Crystals of space group P-3m1 screened by longitudinal speed of sound

Target: a longitudinal speed of sound of 5.6 km/s within 0.2 km/s. Candidates: 14 crystals of space group P-3m1. Calculations: PET-OMat-S, UPET, one at a time. Already available for all candidates is the mean atomic mass:

| candidate | mean atomic mass (u) |
|---|---|
| YIn2N3 | 60 |
| CoCu2 | 62 |
| Sc3CoCu2 | 53 |
| LiIrS2 | 66 |
| Al2PdSi2 | 43 |
| Ta2Nb3Mo | 123 |
| HfTaAlC | 100 |
| VMnAs2 | 64 |
| GeSn2S3 | 68 |
| YSc2N3 | 37 |
| HgSn2Se3 | 112 |
| Sc2HfN3 | 52 |
| Al3Co2 | 40 |
| Cu2AuBi3 | 159 |

Earlier results for crystals of space group P-3m1 show that those with a higher mean atomic mass mostly have a lower longitudinal speed of sound. This guides the choice among the candidates.

First candidate: Cu2AuBi3, with a longitudinal speed of sound of 2.8 km/s. Since the last result is too low, the next candidate has a lower mean atomic mass: HfTaAlC, at 100 u, giving 5.3 km/s. The result falls short of the target. Next: GeSn2S3, whose mean atomic mass is lower (68 u). Result: 4.4 km/s. Result for GeSn2S3: further from the target, against expectation from mean atomic mass. The search continues nonetheless. Since the last result is too low, the next candidate has a lower mean atomic mass: Al2PdSi2, at 43 u, giving 5.6 km/s. This crystal is the one sought, and the search ends.